The question is at which pressure the lattice parameter a of SrTe (rock salt) reaches 6.5733 Å, within 0.0050 Å. Calculations with PBEsol in ABINIT provide the answer. Only the settings 0, 0.5, 1 and 2 GPa can be examined, as the runs are restricted to these values.

A first run at 0 GPa produces 6.6069 Å.

Because pressure usually shortens the lattice parameters, a result that is too high points to the side of the range where 1 GPa lies, and the run at that setting gave 6.5490 Å.

Drawing a straight line through the last two points suggests a setting of about 0.58 GPa. The calculation at 0.5 GPa, the nearest possible value, gives 6.5768 Å.

This is close enough to the target of 6.5733 Å, and the search ended after three runs.

The runs described above are listed in the following table in the order in which they were carried out.

```
pressure (GPa)   a (Å)
0               6.6069
1               6.5490
0.5             6.5768
```